Which of these 12 crystals that contain magnesium has a maximum zone-centre phonon frequency without LO shift of 510.77 cm⁻¹, within 10.00 cm⁻¹? We find out by calculating maximum zone-centre phonon frequency without LO shift for one candidate after another with SevenNet-0 in SevenNet 0.13.0. Here is the volume per atom of each candidate, from earlier calculations:

| candidate | structure | volume per atom (Å³) |
|---|---|---|
| LaMgInO4 | I4mm | 13.034 |
| MgZnTe2 | P-4m2 | 31.905 |
| MgZn5Cd2Se8 | P3m1 | 25.586 |
| MgZnBr4 | Cmmm | 28.805 |
| Mg3Se2S | I-4m2 | 25.661 |
| Mg2ZnO3 | P-3m1 | 9.832 |
| Mg3P2 | Pn-3m | 22.139 |
| Mg3CdTe2S2 | Cmm2 | 28.789 |
| Mg4CuS5 | I4/mmm | 17.223 |
| Mg10GaBi | C2 | 22.990 |
| SrMg2Sn2S5 | I4/mmm | 23.445 |
| CaMg2CdO4 | Cm | 14.889 |

So to pick the next candidate, we lean on what earlier results show for crystals that contain magnesium: those with a larger volume per atom mostly have a lower maximum zone-centre phonon frequency without LO shift. The first candidate is MgZnBr4, which gives 276.70 cm⁻¹. Since the result is below the target, we pick Mg4CuS5 with its smaller volume per atom of 17.223 Å³. That gives 297.39 cm⁻¹. This is too low. A crystal with a smaller volume per atom is next. This is LaMgInO4, with a volume per atom of 13.034 Å³. It gives 731.87 cm⁻¹. The linear estimate from the last two results says volume per atom should be about 15.166 Å³. We take CaMg2CdO4, with 14.889 Å³, the closest left, and get 509.42 cm⁻¹. This one meets the target of 510.77 cm⁻¹ within the tolerance, which makes it the crystal we were after.